Searching over the share of Mg replaced by Cd for a wanted lattice parameter a in KMgF3 (cubic perovskite)

The target for KMgF3 (cubic perovskite) is a lattice parameter a of 4.25 Å, within 0.02 Å. The setting to find is the share of Mg replaced by Cd, and PBEsol calculations in GPAW are used for it. Calculations can be done at 0, 33.3, 66.7 and 100 % and at no other setting.

Run one is at 33.3 % and yields 4.12 Å. That is too low. One run alone does not tell which way to go, so the next is at 66.7 %. It gives 4.24 Å. Close enough to the target of 4.25 Å. The search ends after two runs.